Calculations with MACE-MPA-0, run in MACE, are used to find the biaxial strain in the (110) plane that gives Ni4N (Pm-3m) a density of 8.199 g/cm³ within 0.008 g/cm³. The available settings are limited to -1, -0.5, 0, +0.5 and +1 %, and no runs can be made at other values.

The search begins at 0 %, with a result of 8.237 g/cm³.

It is known that stretching a crystal usually lowers its density. With the current value too high, this points to +0.5 % as the next setting, which gives 8.195 g/cm³.

This agrees with the target of 8.199 g/cm³ within the tolerance. The search stops.

For exactly 8.199 g/cm³, interpolation between the runs gives a setting of about +0.452 %.